For YSc4N5 (C2/m), the biaxial strain in the (010) plane was sought at which the density equalled 5.098 g/cm³ to within 0.020 g/cm³. The runs used PET-OMAD-S in UPET. The set of settings at which runs could be made was restricted to -4.5, -3, -1.5 and 0 %.

At 0 %, the first run gave 4.773 g/cm³. Because stretching a crystal usually lowers its density, a result that was too low indicated which side to search next. The workflow ran -1.5 % and obtained 4.883 g/cm³.

A linear estimate from the last two runs put the target at about -4.4 %, so the next run was made at the nearest available setting, -4.5 %. It gave 5.110 g/cm³. This value was accepted as within the tolerance, which ended the search.